It was to be found at which strain along [100] under uniaxial stress the minimum direct gap of TiSi2O6 (C222) comes to 4.239 eV, within 0.006 eV. For this, calculations were run with PBEsol in GPAW 26.7.0. The settings at which runs are possible are limited to -2, -1, 0, +1 and +2 %.

First, a run at -1 % was made, giving 4.257 eV. Too high a value was obtained, and one run does not show which way to go. A second run at +1 % gave 4.308 eV. A straight line through the last two runs reaches the target at about -1.7 %. The nearest available setting, -2 %, was run next and gave 4.226 eV. The search ended without a suitable setting. The results for -2 % and -1 %, which are neighbours among the available settings, enclose the target of 4.239 eV, yet both lie outside the tolerance. -2 % comes closest, at 4.226 eV, and linear interpolation between the two gives about -1.6 % for the target.